## Finding the strain along [11-20] under uniaxial stress that gives NbWS4 (P-6m2) a target density

The question addressed here is what strain along [11-20] under uniaxial stress gives NbWS4 (P-6m2) a density of 6.19 g/cm³, to within 0.01 g/cm³. Each step is a calculation with PBE+D3(BJ), carried out in VASP. The available settings are limited to -1, 0, +1 and +2 %.

At +2 %, the starting point, the result is 6.15 g/cm³. It is known that stretching a crystal usually lowers its density. As the value at this point was too low, 0 % was chosen next and returned 6.23 g/cm³. From a linear estimate the target should lie at roughly +1.0 %. The run is made at +1 %, the closest available setting, and returns 6.19 g/cm³. That lies close enough to 6.19 g/cm³, and the search stops after three runs.